Out of 13 crystals of three elements, we look for one with a maximum zone-centre phonon frequency without LO shift of 368.21 cm⁻¹, within 20.00 cm⁻¹, and compute the maximum zone-centre phonon frequency without LO shift one candidate at a time with CHGNet 0.3.0 in the chgnet package.

The table below collects the bulk modulus of each candidate, as earlier calculations give it.

```
candidate         structure  bulk modulus (GPa)
MnIn2F4              I4/mmm               36.27
VIr3O6                   R3              183.43
CdCoO2               P4/mmm              164.57
Mn3SO6                  R-3              207.76
MgCuO2                 P3m1              100.57
SnSiO4                 Cmmm              212.71
TiWO5                Pmn2_1              145.91
TaWO5                  Amm2              166.48
W2MoO9                P-3m1              190.14
Mg5CoO6                P3m1              100.01
VWO5                 Pmn2_1              115.29
WGeO5                  Pmma              211.35
BaZrO3     cubic perovskite              149.24
```

Here the bulk modulus helps us. For crystals of three elements, earlier results show that a higher bulk modulus mostly means a higher maximum zone-centre phonon frequency without LO shift, so we pick candidates accordingly.

We start with VIr3O6, and its maximum zone-centre phonon frequency without LO shift comes out at 662.29 cm⁻¹. That is too high, so we pick a crystal with a lower bulk modulus: MgCuO2, at 100.57 GPa, which gives 479.55 cm⁻¹. The linear estimate from our last two results points to a bulk modulus of about 50.08 GPa. We take MnIn2F4, nearest at 36.27 GPa, and get 378.94 cm⁻¹. This crystal fits 368.21 cm⁻¹, and the search ends here after three runs.